Locating a wanted formation energy among crystals that contain sulfur

The task in this entry is to find, among 11 crystals that contain sulfur, one whose formation energy is -2.02 eV/atom within 0.04 eV/atom. Each candidate is calculated separately with PET-OMAD-S in UPET. From earlier calculations, the candidates have the volumes per atom shown here.

```
candidate,volume per atom (Å³)
MgCd2Te2S (I-4m2),30.48
Zn6Te2SeS3 (P3m1),22.57
Zn3Pb3Se5S (P3m1),27.96
Hf3AsPS3 (P-6),19.27
Si2SnPbS6 (R3),26.35
Pb6Te3SeS2 (Pmmm),30.33
Ti5Se3S (Cm),17.15
ScS (rock salt),17.02
Hg5Se4S (R3m),28.11
HgPb2SeS2 (P-3m1),24.53
Cd2Hg2Te2SeS (Pmm2),30.42
```

The choice is guided by a trend seen earlier for crystals that contain sulfur. Where the volume per atom is larger, the formation energy is mostly higher as well.

Beginning with HgPb2SeS2, I get -0.37 eV/atom. The value exceeds the target. Next comes ScS, with a smaller volume per atom of 17.02 Å³, and it gives -2.03 eV/atom. This crystal fits -2.02 eV/atom, and it ends the search after two runs.